Calculations with LDA in SIESTA 5.4.2 determine the pressure at which MgScSe2I (I-4m2) has a volume per atom of 27.274 Å³, to within 0.100 Å³. Runs are available only at 0, 1.5, 3, 4.5 and 6 GPa.

First run, at 0 GPa: 28.032 Å³. The result so far is too high, and pressure lowers the volume per atom. This points to 3 GPa, which gives 26.476 Å³. From a straight line through the two latest results, the target is expected near 1.5 GPa. At 1.5 GPa, the nearest setting available, the result is 27.209 Å³. The result lies within tolerance. Total: three runs.